We want to find the biaxial strain in the (0001) plane that brings the density of ZrTaW4N6 (P3m1) to 14.54 g/cm³, with a tolerance of 0.01 g/cm³, using PBEsol calculations in GPAW 26.7.0. In this exercise the calculations can be carried out only at the settings 0, +0.5, +1 and +1.5 %, so the answer must be chosen from among these values.

The first run, at +1 %, gives 14.45 g/cm³. So far the value is too low. Since stretching a crystal usually lowers its density, the next setting should lie on the side that corrects this, and we therefore try +0.5 %, which gives 14.54 g/cm³. Since this is close enough to the target of 14.54 g/cm³, no further runs are needed.